At which thickness of a film with (001) faces does NaBF4 (Cmcm) attain an electron affinity of 1.396 eV, to within 0.009 eV? This was determined from PBEsol calculations performed with VASP. The structures entering these calculations had been optimized with r2SCAN. Calculations are available only at the following settings: 3.5, 6.9, 10.4 and 13.8 Å.

An initial calculation at 13.8 Å yields 1.338 eV.
A value below the target at the limiting setting restricted the search to the settings on the opposite side. Accordingly, 6.9 Å was chosen for the second run, and it gave 1.399 eV.
With the target of 1.396 eV reproduced within the tolerance, the search is complete.